### Finding the strain along [1-100] under uniaxial stress that gives Ga3In3AsP5 (P3m1) a desired uniaxial stress

At which strain along [1-100] under uniaxial stress does the uniaxial stress of Ga3In3AsP5 (P3m1) come to −1.03 GPa, within 0.20 GPa? We settle this by calculations with PBEsol in VASP. Calculations are available only at the following settings: -2, -1, +1 and +2 %.

The search opens with a run at +2 %, which gives 2.01 GPa.

With the result too high, we can rely on a simple physical fact: more stretching needs more tensile stress. The setting that this suggests next is +1 %, and it gives 1.01 GPa.

A straight line through the last two runs reaches the target at about −1.0 %. The nearest available setting is −1 %, which gives −1.02 GPa.

Since this agrees with −1.03 GPa within the tolerance, the search is complete after three runs.